Shear modulus across crystals of space group P2_1/c

Which of 10 crystals of space group P2_1/c has a shear modulus of 110 GPa, within 4 GPa? Candidates are calculated one at a time with PBEsol in VASP.

Known volumes per atom of the candidates, taken from earlier calculations:

| candidate | volume per atom (Å³) |
|---|---|
| LiLa2TaO6 | 12.71 |
| HfO2 | 11.28 |
| RbTlBr4 | 36.44 |
| HfGeO4 | 10.84 |
| OsP4 | 15.31 |
| MgAs2P2 | 21.25 |
| IrCS4 | 17.58 |
| RuAsS | 15.92 |
| RbInBr4 | 34.19 |
| Ag2Te | 21.82 |

For crystals of space group P2_1/c, past results show a larger volume per atom usually together with a lower shear modulus. Candidates are picked accordingly.

1. The search starts with MgAs2P2, whose shear modulus comes out at 30 GPa.
2. Below target, so the next pick is HfGeO4, whose volume per atom, 10.84 Å³, is smaller. Result: 112 GPa.

Found it. This crystal meets the tolerance after two runs.